This search covers 11 crystals of space group Cmmm, and the aim is a volume per atom of 9.43 Å³ within 0.80 Å³. Candidates are calculated one by one with PBEsol in VASP 6.6.1.

Known in advance, the mean atomic mass of the candidates is shown below.

| candidate | mean atomic mass (u) |
|---|---|
| Te | 127.60 |
| Fe2Ni9Pd | 62.20 |
| Zr2TiPb3O9 | 66.39 |
| Y2PF3 | 44.30 |
| NaLiTa2O6 | 48.78 |
| In4Sb3As | 112.44 |
| TaVSe2O2 | 70.31 |
| Mg3ZnTe4 | 81.09 |
| Cs2Pb2IBr5 | 120.66 |
| Ti3SiO8 | 24.97 |
| Mn2NiPt | 90.91 |

Among crystals of space group Cmmm, a higher mean atomic mass has mostly gone with a larger volume per atom in earlier results. The choice of candidates follows this trend. The first candidate is NaLiTa2O6, with a volume per atom of 11.62 Å³. This is too high, so a crystal with a lower mean atomic mass is next: Y2PF3, with 44.30 u. It gives 23.42 Å³. Against the rule of thumb, Y2PF3 takes the result further from the target. The mean atomic mass alone does not decide, and the search goes on. Since the result is above the target, the next candidate has a lower mean atomic mass. The choice is Ti3SiO8 (24.97 u), which gives 9.71 Å³. Here the search stops, since this crystal meets the target within the tolerance.